Search over biaxial strain in the (001) plane for a chosen volume per atom of BaSrHf2O6 (P4/mmm)

Aim of these runs: find the biaxial strain in the (001) plane at which the volume per atom of BaSrHf2O6 (P4/mmm) comes to 14.2 Å³ within 0.1 Å³. Method: PET-OMat-S, program: UPET. My calculations are restricted to -1.5, 0, +1.5 and +3 %, so the answer has to come from those runs.

Run 1, at +3 %, gives 15.2 Å³. The value so far is too high. Since stretching a crystal usually gives it more volume, I moved to +1.5 %, which gives 14.8 Å³.

Still short of the target in the same direction, so next is 0 %. Result: 14.5 Å³. Drawing a straight line through the last two results, I expect the target near -1.5 %. I run the closest setting, -1.5 %, and get 14.2 Å³. The result matches the target of 14.2 Å³ closely enough, so I end the search.